Calculations with PBE in VASP determine the thickness of a film with (100) faces at which the mean nearest-neighbour distance of SiO2 (rutile) comes to 1.7432 Å, within 0.0030 Å. The accessible settings are limited to 4.2, 8.5, 12.7 and 16.9 Å.

The search begins at 4.2 Å, giving 1.7044 Å. The first run used an extreme setting and gave a value that is too low, which leaves settings on one side only. The next is 8.5 Å, giving 1.7442 Å. This meets the target within the tolerance, and no further runs are needed.